### Which of the crystals of space group Cm reaches a given band gap

This section searches 8 crystals of space group Cm for a band gap of 1.232 eV within 0.050 eV. Each candidate is calculated in turn with PBE in VASP. The crystal structures come from an earlier relaxation with PBEsol.

The mean atomic mass of each candidate is already known and appears in the following table.

```
candidate       mean atomic mass (u)
Al2GaAu3Te6                   123.35
TaVAl2O8                       34.49
Si3Ge3PbC                      65.17
W2MoSi3Ge3                     85.09
HfSiC2                         57.65
YSc3GaInN6                     41.03
AlGa3In2Sb4As2                 91.89
SbAs3Te3Se3                    96.62
```

For crystals of space group Cm, earlier results link a higher mean atomic mass to a mostly smaller band gap, and the search relies on this link.

1. The search starts at TaVAl2O8, whose band gap is 2.264 eV.
2. The result is too high. A higher mean atomic mass points to Si3Ge3PbC, with 65.17 u, and the calculation gives 0.000 eV.
3. A linear estimate from the last two results places the target near a mean atomic mass of 48.47 u. The nearest remaining candidate is YSc3GaInN6 (41.03 u), which yields 1.123 eV.

After three runs, the search ends without a match. The results so far and the rule that guides the search place the wanted crystal at a mean atomic mass between 34.49 u and 41.03 u, yet none of the untried candidates falls in this range. The closest result is that of YSc3GaInN6, at 1.123 eV.